**Which of the crystals that contain indium has the mean nearest-neighbour distance we want**

Among 13 crystals that contain indium, I searched for one with a mean nearest-neighbour distance of 2.49 Å, within 0.02 Å. The calculations used MACE-MPA-0 in MACE 0.3.16, one candidate per run. The mean atomic mass is already known for each candidate. Here it is:

| candidate | mean atomic mass (u) |
|---|---|
| ScInTe2Se (P2/m) | 98.8 |
| InCuSnO4 (Imma) | 51.6 |
| Al3In3AsP5 (Pmm2) | 54.6 |
| YInN2 (C2/m) | 57.9 |
| InNi2Sb (Pmn2_1) | 88.5 |
| Al2GaInCd2O8 (Pm) | 42.2 |
| Li2GaInS4 (I-4) | 40.8 |
| Al3GaInAs5 (R3m) | 64.0 |
| La2GaInO6 (P4/mmm) | 55.8 |
| TaInO4 (Cmmm) | 60.0 |
| AlIn3Cd2O8 (R-3m) | 51.7 |
| GaIn5SbAs5 (P3m1) | 95.0 |
| YSc2AlGaInN6 (C2) | 39.5 |

The choice was guided by earlier results for crystals that contain indium. In those, a higher mean atomic mass mostly came with a larger mean nearest-neighbour distance.

The search began with AlIn3Cd2O8. That gives 2.08 Å. Too low, so I picked InNi2Sb, whose mean atomic mass is higher at 88.5 u. Its result is 2.60 Å. That is too high. So the next candidate has a lower mean atomic mass: Al3GaInAs5, at 64.0 u. It gives 2.49 Å. That settles it, after three runs in total.